# Among crystals that contain copper: which crystal has the longitudinal speed of sound we need

Which of 10 crystals that contain copper has a longitudinal speed of sound of 5.8 km/s, within 0.1 km/s? We calculate the longitudinal speed of sound with PET-OMat-S in UPET, one candidate at a time.

We do not need to calculate the mean atomic mass. It is known for all candidates:

| candidate | structure | mean atomic mass (u) |
|---|---|---|
| AlNiCu2 | P2/m | 53.2 |
| TiCuPbH6 | F-43m | 36.1 |
| ZnCuS2 | C2/m | 48.3 |
| AlCu3Pt4 | I4/mmm | 124.7 |
| CuAuSb2 | P-3m1 | 126.0 |
| AlNiCu | Pmmm | 49.7 |
| MnCuPt | P3m1 | 104.5 |
| ZrCuSn2 | P4/nmm | 98.0 |
| CoCuSe2 | P3m1 | 70.1 |
| Ti4CoNiCu2 | P4mm | 54.5 |

Among crystals that contain copper, a higher mean atomic mass mostly goes with a lower longitudinal speed of sound, according to earlier results. That helps us pick the next candidate. First up is AlCu3Pt4, with a longitudinal speed of sound of 4.3 km/s. That is too low. So next we pick a crystal with a lower mean atomic mass: Ti4CoNiCu2, at 54.5 u. It gives 5.8 km/s. The search is over after two runs: this crystal is the one we were looking for.